We determine the biaxial strain in the (111) plane at which the band gap of Ca3SbN (Pm-3m) reaches 1.839 eV to within 0.007 eV, using PBE0@PBE calculations in GPAW. All structures had been optimised with PBEsol before the present calculations. No settings other than -3, -2, -1 and 0 % were included in the calculations.

The first calculation, at 0 %, gives 1.976 eV. With the extreme setting yielding an excessive value in the first run, the remaining candidates all lie on a single side. The subsequent calculation at -1 % returns 1.934 eV.

A linear estimate based on the last two runs places the target near -3.3 %. The closest setting available is -3 %, which yields 1.841 eV. This value meets the target within the tolerance, and no further calculations are required.